The question here is at which strain along [11-20] under uniaxial stress the band gap of Mg2Cd4Te3Se3 (P3m1) reaches 0.311 eV, within 0.006 eV. We answer it with calculations using PBEsol in GPAW 26.7.0. Calculations are available only at the following settings: -2.4, -1.6, -0.8 and 0 %.

The first run, at 0 %, gives 0.423 eV. The first run was made at an extreme setting, and the result was above the target. Only one side of the range is left to try. With -1.6 % the value is 0.351 eV. A straight line through the last two runs reaches the target at about -2.49 %. The nearest setting available is -2.4 %, which gives 0.309 eV. This meets the target within the tolerance. In total the search took three runs.